We have 14 crystals that contain antimony and want the one whose effective electron mass is 0.23 mₑ, give or take 0.01 mₑ. Using rSCAN in VASP, we compute the effective electron mass candidate by candidate. For the structures, we relied on a prior relaxation with r2SCAN.

The table lists the band gap of each candidate, as known from earlier calculations.

| candidate | band gap (eV) |
|---|---|
| Al3Ga2Sb5 (Imm2) | 1.100 |
| B3SbAsP (Imm2) | 0.672 |
| AlGa2SbAs2 (I-4m2) | 0.663 |
| Ga3SbAsP (Imm2) | 0.630 |
| Rb2CuSbCl6 (Fm-3m) | 0.861 |
| Ga6SbAsP4 (C222) | 1.128 |
| K2TaSbO6 (P4/mmm) | 1.247 |
| Zr2Pb4Sb2O13 (Imm2) | 1.878 |
| Ca4BiSbO (Cmcm) | 1.158 |
| Ca8Bi3SbO2 (Amm2) | 1.149 |
| Al3Ga3Sb5As (P3m1) | 0.356 |
| Al2Ga2SbAs3 (Pm) | 0.963 |
| ScGe2SbTe5 (Cm) | 0.402 |
| Al2Ga2SbP3 (Pm) | 0.820 |

For crystals that contain antimony, earlier results suggest a simple rule: a larger band gap mostly means a larger effective electron mass. We follow it here. First up is Al3Ga3Sb5As, with an effective electron mass of 0.14 mₑ. Below the target, so we choose AlGa2SbAs2, whose band gap of 0.663 eV is larger, and obtain 0.06 mₑ. AlGa2SbAs2 does not follow the rule of thumb, as its result lies further from the target. So the band gap alone does not settle it, and we continue. Since the result is below the target, we pick K2TaSbO6, with a larger band gap of 1.247 eV. Result: 0.25 mₑ. A straight line through the last two results puts the target at a band gap of about 1.186 eV. Of those left, Ca4BiSbO comes nearest (1.158 eV), and it gives 0.23 mₑ. This crystal meets the target, and we stop after four runs.